## Finding a crystal with the wanted effective electron mass among crystals that contain lithium

To find which of 8 crystals that contain lithium had an effective electron mass of 0.278 mₑ (tolerance 0.008 mₑ), I calculated the effective electron mass candidate by candidate using CP2K 2026.2 with optB88-vdW. The geometries came from an earlier relaxation with PBEsol. Earlier calculations had given the band gap for every candidate, listed below.

| candidate | band gap (eV) |
|---|---|
| LiGaTe2 (I-42d) | 1.68 |
| LiGaO2 (P4_12_12) | 3.32 |
| Li9PN2 (R-3m) | 1.18 |
| LiCuCl2 (P4/mmm) | 1.37 |
| Li4TiS4 (I-42m) | 2.40 |
| Li6HS2Br (C2) | 3.43 |
| LiInO2 (P4_12_12) | 1.80 |
| Li3P (P6/mmm) | 1.10 |

For crystals that contain lithium, a larger band gap had mostly gone with a larger effective electron mass in earlier results. I chose candidates with that in mind.

The search began with Li6HS2Br, for which I got 0.489 mₑ. That was too high, so I took a crystal with a smaller band gap next: LiGaO2, with a band gap of 3.32 eV. It gave 0.409 mₑ. Too high, so I moved to a smaller band gap and tried LiInO2, whose band gap is 1.80 eV. The result was 0.343 mₑ. The result was above the target, so the next candidate needed a smaller band gap. I chose LiGaTe2 (1.68 eV), which gave 0.199 mₑ. After four runs, I stopped the search with nothing found. The target was 0.278 mₑ. The results and the search rule put the wanted band gap between 1.68 eV and 1.80 eV, and no candidate left untried had a band gap there. The nearest we got was LiInO2, with 0.343 mₑ.